Among 10 crystals of three elements, one is sought whose minimum direct gap lies within 0.05 eV of 2.04 eV. The minimum direct gap is obtained candidate by candidate from PBEsol calculations in ABINIT. Structural relaxation had been carried out earlier with PBE+D3(BJ).

For all candidates the mean atomic mass is available in advance:

```
candidate          mean atomic mass (u)
TaIrS4 (Pmn2_1)                   83.57
W2SeS3 (P3m1)                     90.47
Mo4Se7S (P3m1)                    80.72
SnSeS (P3m1)                      76.58
Al2SeS (P-6m2)                    41.25
AlB2N3 (P6_3/mmc)                 15.10
WMoS4 (P-6m2)                     68.01
WMoTe4 (Cm)                      131.70
SnSeS (Cc)                        76.58
W3MoS8 (P-6m2)                    75.33
```

The choice is guided by earlier results for crystals of three elements, in which a higher mean atomic mass is mostly accompanied by a smaller minimum direct gap. Starting with TaIrS4, one obtains 0.27 eV. The value lies below the target, so AlB2N3, whose mean atomic mass of 15.10 u is lower, is calculated next, giving 2.36 eV. With the result above the target, Al2SeS follows, having a mean atomic mass of 41.25 u, which is higher. Its result is 2.24 eV. Drawing a straight line through the two latest results gives a mean atomic mass of roughly 84.83 u. Mo4Se7S, with 80.72 u, is nearest among those remaining and returns 1.00 eV. The result falls short of the target. The next candidate is therefore WMoS4, whose mean atomic mass is lower at 68.01 u, and it yields 1.55 eV. The mean atomic mass of the wanted crystal should lie between 41.25 u and 68.01 u, on the evidence of the results so far and the rule behind the search. No untried candidate is to be found there, so the search stopped after five runs. The nearest result was 2.24 eV, for Al2SeS.